For Ge (Ia-3), runs with r2SCAN in VASP were used to locate the biaxial strain in the (110) plane that gives a mean nearest-neighbour distance of 2.4333 Å ± 0.0020 Å. The search is restricted to the computed settings, namely -1.5, 0, +1.5 and +3 %.

A first calculation at 0 % gives 2.4299 Å. As stretching a crystal usually moves its atoms apart, and the value obtained so far was too low, the search continued with +3 %. The result was 2.4479 Å. With the target enclosed by the runs at 0 % and +3 %, the next calculation is at +1.5 %, which gives 2.4383 Å. For this entry no available setting is accepted. The target, 2.4333 Å, falls between the results at 0 % and +1.5 %, two neighbouring settings, and neither is within the tolerance. The closest value, 2.4299 Å, comes from 0 %. On a straight line between the two results the target corresponds to about +0.6 %.